**Locating a wanted minimum direct gap among crystals of space group Imm2**

This entry identifies which of 10 crystals of space group Imm2 has a minimum direct gap of 0.64 eV, within 0.09 eV. It calculates the minimum direct gap for one candidate at a time with r2SCAN in GPAW 26.7.0. For every candidate, the mean atomic mass is already known and appears in the table.

| candidate | mean atomic mass (u) |
|---|---|
| As3N5 | 36.85 |
| Cd2HgSeS2 | 94.75 |
| B3SbAs2 | 50.67 |
| Cd2SiH2O5 | 33.49 |
| SiGe3 | 61.49 |
| Zn2CdSe2S | 72.20 |
| AlGa4Sb5 | 91.47 |
| Cd3SeS2 | 80.05 |
| NaLaZr2O6 | 44.03 |
| ZrHfTi2O8 | 41.12 |

Among crystals of space group Imm2, a higher mean atomic mass mostly goes with a smaller minimum direct gap, according to earlier results. The search uses this to choose candidates. Starting with Zn2CdSe2S, the search obtains 1.68 eV. Too high. A candidate with a higher mean atomic mass follows, namely AlGa4Sb5 at 91.47 u, and yields 0.71 eV. The search ends here, after two runs, with this crystal as the answer.